A target band gap: choosing among crystals with the cubic perovskite structure

The task: among 9 crystals with the cubic perovskite structure, find one with a band gap of 6.92 eV, within 0.30 eV. Each candidate takes a revTPSS calculation in VASP, run one after another. Before these calculations, the structures had been relaxed with a different method, r2SCAN.

For guidance we use the mean atomic mass, which is known for all candidates:

```
candidate  mean atomic mass (u)
BaTiO3                       47
CsSnCl3                      72
CsSnI3                      126
RbCdF3                       51
RbMgF3                       33
CsSnBr3                      98
RbCaF3                       37
CsPbBr3                     116
RbHgF3                       69
```

Among crystals with the cubic perovskite structure, a higher mean atomic mass mostly goes with a smaller band gap, according to earlier results. This helps us choose. The first candidate is CsSnBr3, with a band gap of 0.54 eV. Since the value is too low, the next candidate has a lower mean atomic mass: RbMgF3 with 33 u, giving 7.55 eV. Fitting a straight line to the last two points suggests a mean atomic mass of about 39 u. The candidate closest to that is RbCaF3 (37 u): 6.87 eV. That matches 6.92 eV closely enough, and we have found our crystal.